This search varies the biaxial strain in the (001) plane for Ti2BrN (Pmm2) until its volume per atom comes within 0.030 Å³ of 14.769 Å³. Each run uses MACE-MPA-0 in MACE. Runs are possible only at -0.75, 0, +0.75 and +1.5 %.

Starting at 0 %, the calculation returns 14.386 Å³.

The current result is too low. It is known that stretching a crystal usually gives it more volume. This points to +1.5 %, which gives 14.752 Å³. The value falls within the tolerance. No further run is needed.